# How the biaxial strain in the (0001) plane sets the band gap of MgTiBi2O6 (R-3)

The task: find the biaxial strain in the (0001) plane at which MgTiBi2O6 (R-3) has a band gap of 2.410 eV, give or take 0.008 eV. Calculations with PBEsol, run in GPAW, will answer it. Before you choose, check which settings are available. The calculations exist only for -3, -1.5, 0, +1.5 and +3 %.

As a first run, we take 0 %. This gives 2.510 eV.

Since the result is too high and a single run cannot show the direction, we try -3 % next, which gives 2.413 eV.

This result is close enough to the target of 2.410 eV, and the search stops here after two runs.